**A search among crystals of space group R3m that contain carbon for a given shear modulus**

Among 12 crystals of space group R3m that contain carbon, one with a shear modulus of 171.3 GPa, within 5.0 GPa, is sought. Calculations with PET-OMAD-S in UPET 0.3.1 are run one candidate at a time.

Earlier calculations report the formation energy for all candidates. The values are collected in the following table.

| candidate | formation energy (eV/atom) |
|---|---|
| SiSn2C5 | 1.0387 |
| TiNbC | −0.6373 |
| In2CS | 0.2572 |
| TaMoCN | −0.5918 |
| HfSiC2 | 0.0018 |
| Hf2Ti2C3N | −1.2191 |
| Ga2CS | −0.0691 |
| ZrNbSiC | −0.6802 |
| Al2CS | −0.4504 |
| Si7GeC8 | −0.1847 |
| ZnGeSeC | 0.1885 |
| TaVMoC2 | −0.4672 |

For crystals of space group R3m that contain carbon, earlier results link the formation energy and the shear modulus. A higher formation energy mostly means a lower shear modulus. The choice of candidates follows this rule.

We start with In2CS, which gives 31.1 GPa.

The result is below the target. The next choice is Hf2Ti2C3N, with a lower formation energy of −1.2191 eV/atom. It gives 175.2 GPa.

The value fits the target within the tolerance. The search ends after two runs.